The Young's modulus across crystals of space group I4mm: a search for one value

The task: find, among 12 crystals of space group I4mm, a crystal whose Young's modulus is 143.00 GPa, within 6.00 GPa. Each candidate gets its own PBE calculation in VASP. From earlier calculations, each candidate has the following formation energy:

```
candidate   formation energy (eV/atom)
CoNiPd                          0.0327
NaYZnN2                        −0.5629
YInAg                          −0.2944
CoNiCu                          0.0632
Nb3ZnNi                        −0.0817
La4BiSb                        −0.8327
BaSr3Cl4F4                     −3.2610
CeNi2SiGe                      −0.7353
SrTi2PbO6                      −2.7421
WSiGe                          −0.1005
Sr4H4Br3Cl                     −1.4673
Al3NiRu                        −0.6110
```

Earlier results for crystals of space group I4mm show that those with a higher formation energy mostly have a higher Young's modulus. We use this to guide the choice. We begin the search with Al3NiRu and obtain 216.21 GPa. Since the value lies above the target, we move to a lower formation energy and take Sr4H4Br3Cl, at −1.4673 eV/atom. It yields 45.86 GPa. We fit a straight line to the last two results and read off a formation energy of about −0.9790 eV/atom. Next is La4BiSb, whose formation energy of −0.8327 eV/atom is closest. It gives 69.85 GPa. Too low. A higher formation energy should help, so we try CeNi2SiGe (−0.7353 eV/atom) and get 139.95 GPa. That value matches the target, 143.00 GPa, and the search ends after four runs.